We require a crystal, from 11 crystals of space group P3m1 that contain sulfur, whose maximum zone-centre phonon frequency without LO shift is 238.1 cm⁻¹ (tolerance 7.0 cm⁻¹). Each candidate is calculated in turn with CP2K at the LDA level. Values of mean nearest-neighbour distance from earlier calculations are available for all candidates and are given here.

| candidate | mean nearest-neighbour distance (Å) |
|---|---|
| Cd4TeSeS2 | 2.563 |
| TiMoSeS3 | 2.408 |
| MgZn2S3 | 2.317 |
| Hg4TeSeS2 | 2.574 |
| GaInSeS | 2.478 |
| MgCd2SeS2 | 2.498 |
| Al4Se3S | 2.398 |
| CdPb2SeS2 | 2.820 |
| Zn3HgSe2S2 | 2.364 |
| Zn4TeSeS2 | 2.356 |
| CuSbS2 | 2.329 |

For crystals of space group P3m1 that contain sulfur, previous results indicate that the maximum zone-centre phonon frequency without LO shift is mostly lower where the mean nearest-neighbour distance is larger. The choice of the next candidate follows this trend. Starting with MgZn2S3, the maximum zone-centre phonon frequency without LO shift comes out at 387.1 cm⁻¹. The value exceeds the target. We therefore moved to Hg4TeSeS2, whose mean nearest-neighbour distance is larger at 2.574 Å, and obtained 265.0 cm⁻¹. Since the value is too high, the search moves to a larger mean nearest-neighbour distance and takes CdPb2SeS2 (2.820 Å), which yields 236.5 cm⁻¹. That matches the target of 238.1 cm⁻¹, so this is the crystal being looked for.